For Al6GaP7 (R3m), the strain along [1-100] under uniaxial stress is sought at which the volume per atom comes to 20.46 Å³ (within 0.02 Å³). Calculations with PBEsol in VASP were used for this. Runs can only be performed at the following settings: 0, +1, +2 and +3 %.

At 0 %, a value of 20.42 Å³ is obtained.

The value so far is too low. Since stretching a crystal usually gives it more volume, the next run uses +2 %, which gives 20.62 Å³.

The results at 0 % and +2 % bracket the target. A run at +1 %, between the two, yields 20.52 Å³.

Neither 0 % nor +1 % gives a result within tolerance, although the target of 20.46 Å³ lies between them and no setting exists in between. The nearer of the two is 0 %, at 20.42 Å³. Interpolating linearly, the target would be reached at about +0.4 %.